The aim of this experiment is to find the strain along [010] under uniaxial stress at which TaSeN (P2_1/c) has a uniaxial stress of -3.28 GPa, with a tolerance of 0.30 GPa. The runs use PBEsol in VASP 6.6.1. Within this protocol, a run can be made at each of -1.6, -0.8, +0.8 and +1.6 %, and at no setting outside this list.

The first run, at +1.6 %, gives 3.20 GPa. Because more stretching needs more tensile stress, a result that is too high tells us which side to search next. The protocol takes -0.8 % and obtains -1.59 GPa.

The last two runs, joined by a straight line, point to roughly -1.65 %. The closest setting that can be used is -1.6 %, and it yields -3.31 GPa. The deviation from the target is now within the tolerance. The search therefore ends after three runs.